Dependence of the lattice parameter c of Ga2B3As2N3 (Cm) on pressure

At which pressure does the lattice parameter c of Ga2B3As2N3 (Cm) come to 7.7897 Å, within 0.0050 Å? We answer this with MACE-MPA-0 calculations in MACE 0.3.16. Calculations are available only at 0, 2, 4 and 6 GPa.

Starting at 0 GPa, we obtain 7.8304 Å. The value so far is too high. Since pressure usually shortens the lattice parameters, the next run used 2 GPa, which gave 7.7924 Å. This result lies within the tolerance, which ends the search after two runs.